The aim is to find the share of C replaced by Si that brings the lattice parameter a of C (diamond) to 3.537 Å within 0.090 Å. We calculate this with PBEsol in VASP. We compute this quantity only at 0, 37.5, 62.5, 87.5 and 100 %.

Starting at 37.5 %, we obtain a value of 4.181 Å.

Being too high, this result needs a second run to indicate the direction. At 0 %, we obtain 3.557 Å. The result meets the tolerance, and no further runs are needed.